Aim: find the pressure at which Ni3Pd (Fm-3m) has a maximum atomic spin moment of 0.57 μB, within 0.01 μB. Method: LDA, run in FLEUR MaX-R8.1. The structures had been relaxed beforehand with PBE. The choice is restricted to 0, 2.5, 5 and 7.5 GPa.

At 0 GPa, the first calculation gives 0.59 μB. The first run used the setting at one end of the range, and its value was too high. Only settings on one side remain, so 5 GPa is next. It gives 0.53 μB.

The last two runs, joined by a straight line, point to about 1.7 GPa. The run is made at 2.5 GPa, the nearest setting, and gives 0.57 μB. The run at 2.5 GPa gives 0.57 μB, which meets the target of 0.57 μB.